For BeTe (zinc blende), we search for the share of Te replaced by Se that brings the electronic permittivity to 6.907. A result within 0.070 counts as a match. The method is PBEsol, and the program is VASP. Only the following settings are possible for the runs: 0, 25, 50, 75 and 100 %.

At 25 %, the first run gives 7.256. That is too high. To find out which way to go, we make a second run at 75 %. The result is 6.535. A linear estimate from the last two runs gives about 49 %. The closest setting we have is 50 %. The run there gives 6.922. This is within the tolerance, and the search is finished.